Search over biaxial strain in the (001) plane for a target density in NaHO (P2_1/m)

This section follows a search for the biaxial strain in the (001) plane that brings the density of NaHO (P2_1/m) to 2.15 g/cm³, with a tolerance of 0.01 g/cm³, based on PET-MAD-S 1.6 runs in UPET. Runs are available at -2, -1, 0 and +1 % and at no other settings, which means the setting in question can only be one of these.

The first run, at -1 %, gives 2.22 g/cm³. It is known that stretching a crystal usually lowers its density. With the current value too high, this pointed the search toward 0 %, and the run there gave 2.18 g/cm³. From a straight line through the last two runs, the target should be reached at about +0.8 %. The next run is therefore made at +1 %, the nearest setting available, and gives 2.15 g/cm³. This satisfies the tolerance, and the search is complete.